# Matching a wanted maximum gap near the Fermi level within aluminium-doped crystals

To find which of 10 aluminium-doped crystals reaches a maximum gap near the Fermi level of 2.34 eV within 0.10 eV, the candidates are calculated in turn with PBEsol in Quantum ESPRESSO.

Before the search begins, the distance to the site's neighbours of each candidate is taken from earlier calculations and listed in the table that follows.

```
candidate,crystal structure,defect,mean distance to neighbours (Å)
Hf2GeO6,C222,"Al-doped, cell of 36 atoms",1.7511
Cd2HgS3,I-4m2,"Al-doped, cell of 30 atoms",2.2892
Si3GeO8,Cmmm,"Al-doped, cell of 24 atoms",1.8715
SiGeO4,I4_1md,"Al-doped, cell of 36 atoms",1.8764
WSnO5,C2,"Al-doped, cell of 28 atoms",1.9338
MgZn2O3,P3m1,"Al-doped, cell of 36 atoms",1.8067
ScGa2InO6,P-3m1,"Al-doped, cell of 30 atoms",1.8676
GeSnO4,Cmmm,"Al-doped, cell of 24 atoms",1.9316
Y2Si2O7,C2/m,"Al-doped, cell of 33 atoms",1.7542
Mn3Zn2O8,P6_3mc,"Al-doped, cell of 26 atoms",1.9337
```

For aluminium-doped crystals, earlier results indicate that the maximum gap near the Fermi level is mostly smaller where the distance to the site's neighbours is larger. The search uses this to decide which candidate to try.

1. The first calculation is for Al-doped Y2Si2O7. Its maximum gap near the Fermi level comes out as 4.73 eV.
2. The result is above the target. The search therefore moves to a crystal with a larger distance to the site's neighbours, Al-doped WSnO5 (1.9338 Å), which gives 2.35 eV.

That meets the target of 2.34 eV within the tolerance, and the search stops after two runs.